Solution sheet: strain along [010] under uniaxial stress and the volume per atom of SiGe5Sn4 (Imm2)

We look for the strain along [010] under uniaxial stress that brings the volume per atom of SiGe5Sn4 (Imm2) to 27.26 Å³. A deviation of 0.03 Å³ is allowed. The method is MACE-MPA-0, in MACE 0.3.16. Runs are possible only at -1.5, 0, +1.5 and +3 %.

At 0 %, the first run gives 27.43 Å³. The current value is too high. Physics tells us that stretching a crystal usually gives it more volume. This points to -1.5 %, which gives 27.27 Å³. This is within the tolerance of the target value. We stop here after two runs.